Which of 10 crystals of two elements has a density of 7.768 g/cm³, to within 0.100 g/cm³? The density is calculated with r2SCAN in the unnamed plane-wave code, one candidate at a time.

The candidates, with their known mean atomic mass:

| candidate | structure | mean atomic mass (u) |
|---|---|---|
| Si11C | R3 | 26.75 |
| Y4O | Pm-3m | 74.32 |
| ScCu3 | I4/mmm | 58.90 |
| MnFe7 | Fm-3m | 55.73 |
| Ta3Mo5 | Im-3m | 127.82 |
| Co3S4 | Fd-3m | 43.58 |
| HgTe | P6_422 | 164.09 |
| Ti3Ru2 | I4/mmm | 69.15 |
| Ge3Sb4 | P31c | 100.70 |
| GaSn3 | Fm-3m | 106.46 |

In earlier results for crystals of two elements, the density was mostly higher where the mean atomic mass was higher. This rule, limited to crystals of two elements, informs the selection.

1. The search starts with Ta3Mo5, whose density comes out at 12.956 g/cm³.
2. Since the value is too high, MnFe7 is chosen for its lower mean atomic mass of 55.73 u. Its result is 7.425 g/cm³.
3. A straight line through the two latest results meets the target at a mean atomic mass of about 60.20 u. ScCu3 (58.90 u) is the nearest still untried, and it gives 7.049 g/cm³.
4. Against the rule of thumb, ScCu3 ends up further from the target. Clearly mean atomic mass is not the only factor. The search goes on. Since the value is too low, Ti3Ru2 is chosen for its higher mean atomic mass of 69.15 u. Its result is 7.750 g/cm³.

Having found the crystal that meets the target, the search stops after four runs.